Our aim is to find the strain along [0001] under uniaxial stress at which ZnCd4TeSe4 (R3m) has a band gap of 0.484 eV, within 0.010 eV. To this end we carry out a series of HSEsol calculations in VASP. The geometries entering these calculations come from a prior relaxation with PBE. In answering this, we are restricted to the settings at which a run can be made, namely -2, -1, 0, +1 and +2 %.

Starting at 0 %, we obtain 0.628 eV. The value is above the target, but from one run alone we cannot tell in which direction to go. A second run at +1 % gives 0.562 eV. The straight line through the two most recent runs crosses the target at about +2.2 %. Taking the closest available setting, +2 %, we find 0.491 eV. This meets the target of 0.484 eV within the tolerance, which brings the search to an end.